The task in this exercise is to find the biaxial strain in the (0001) plane that brings the strain normal to the plane of Si3Ge2Sn2C3 (R3m) to 0.67 %, to within 0.10 %, using LDA as implemented in CP2K. Calculations are available only at the following settings: -2, -1, +1 and +2 %.

The first run, at −1 %, gives 0.46 %. So far the result is too low. We know that a crystal that is stretched in a plane usually gets thinner across it. Following that, the next run uses −2 % and yields 0.94 %. Here the search ends without success. The results for −2 % and −1 %, two neighbouring settings, bracket the target of 0.67 %, and neither is close enough. We report −1 % as the closest, with 0.46 %. A straight line between the two would reach the target at about −1.4 %.